The task is to find the strain along [11-20] under uniaxial stress at which WMoSe4 (P-3m1) has a density of 8.58 g/cm³. A result within 0.02 g/cm³ counts. We use GFN1-xTB in tblite. The available settings are -1.2, 0, +1.2 and +2.4 %. No values in between can be computed here.

Run one, at 0 %, gives 8.53 g/cm³.

Physics tells us that stretching a crystal usually lowers its density. The value is too low, so we step to -1.2 %. The result is 8.61 g/cm³. Here we must stop. The results for -1.2 % and 0 % bracket the target of 8.58 g/cm³. Yet both miss the tolerance, and there is no setting between them. We report -1.2 % as the closest, with 8.61 g/cm³. Linear interpolation puts the target near -0.8 %.